To determine at which biaxial strain in the (001) plane the mean nearest-neighbour distance of LuYV2O8 (I-4m2) comes to 1.835 Å (within 0.001 Å), we performed a series of PBE calculations with VASP. Runs can be carried out only at 0, +1, +2 and +3 %, with no intermediate settings.

We began at 0 %, which yields 1.816 Å. It is known that stretching a crystal usually moves its atoms apart. As the value reached so far is too low, the search moves to the side this points to, where +2 % gives 1.829 Å.

According to a linear estimate from the last two runs, the target is reached at about +2.9 %. At +3 %, the closest available setting, we find 1.836 Å. This agrees with the target of 1.835 Å within the tolerance, and the search therefore ends here.